The goal is a density of 6.0 g/cm³, within 0.2 g/cm³, among 10 crystals that contain tin. We calculate candidates one by one with PBEsol in the unnamed code. The known mean atomic mass of every candidate appears in the following table.

| candidate | structure | mean atomic mass (u) |
|---|---|---|
| ZnSnAs2 | P-4m2 | 83.5 |
| CdSnSbBr | Pmmn | 108.2 |
| MgAuSn | half-Heusler | 113.3 |
| Cu3Pd3Sn2 | R3m | 93.4 |
| NiAu2Sn | P4/mmm | 142.8 |
| SiSn | P3m1 | 73.4 |
| Nb3Ni3Si2GeSn | Pm | 70.2 |
| GeSnCO | P3m1 | 54.8 |
| Ge5Sn2Pb3 | C2 | 122.2 |
| MgSn2Pb3Te6 | C2/m | 137.4 |

Earlier results for crystals that contain tin show that those with a higher mean atomic mass mostly have a higher density. We use this to guide the choice.

First comes CdSnSbBr, with a result of 6.6 g/cm³.

The result is too high. Next comes Cu3Pd3Sn2, whose mean atomic mass is lower at 93.4 u, and it yields 10.4 g/cm³.

The result for Cu3Pd3Sn2 moves away from the target, against the rule of thumb, so the mean atomic mass does not decide everything. We need a lower result, so we take GeSnCO, with a lower mean atomic mass of 54.8 u. The calculation gives 6.0 g/cm³.

So this crystal is the one we look for, found after three runs.